## Biaxial strain in the (001) plane required for a given refractive index at 193 nm of Mg3BN3 (P4/mmm)

At which biaxial strain in the (001) plane does Mg3BN3 (P4/mmm) attain a refractive index at 193 nm of 2.235, within 0.020? The question was addressed by a series of PBEsol calculations in VASP. Runs can be carried out at -2, -1, 0, +1 and +2 % and at no other settings.

The search was started at -1 %, where a value of 2.509 was obtained. As the result lies above the target and the trend is not yet known, a second point was calculated at -2 %, with the result 2.609. From a straight line through the last two points, the target is expected at approximately +1.7 %, so the nearest available setting, +2 %, was used next, giving 2.236. This lies within the tolerance, and the search was completed.

For reference, the runs described above are tabulated below in order of execution.

| strain (%) | refractive index at 193 nm |
|---|---|
| -1 | 2.509 |
| -2 | 2.609 |
| 2 | 2.236 |